We want to find the biaxial strain in the (0001) plane at which Li2NbBiO6 (R-3) has a density of 6.100 g/cm³, give or take 0.007 g/cm³. To get there we run PET-MAD-S 1.6 calculations in UPET. The list of possible settings is short: -1, -0.5, 0, +0.5 and +1 %. Nothing outside that list can be run.

At 0 %, our first calculation comes out at 6.134 g/cm³. Here the physics tells us where to go: stretching a crystal usually lowers its density. Our value is too high, so we step to +0.5 % and get 6.105 g/cm³. That is within the tolerance, and the search stops after two runs.